At which biaxial strain in the (001) plane does the mean nearest-neighbour distance of MnCo3 (P4/mmm) come to 2.4351 Å, within 0.0005 Å? This is determined by calculations with MEAM in LAMMPS 22 Jul 2025. Only -2, -1, 0, +1 and +2 % are available as settings for the runs.

Starting at 0 %, the result is 2.4398 Å.

Status: the value is too high. It is known that stretching a crystal usually moves its atoms apart. Setting −1 % lies on the side this indicates, and its result is 2.4364 Å.

Not far enough yet. At −2 %, further along, the value is 2.4352 Å.

The search ends here, since the result is close enough to the target. Total: three runs.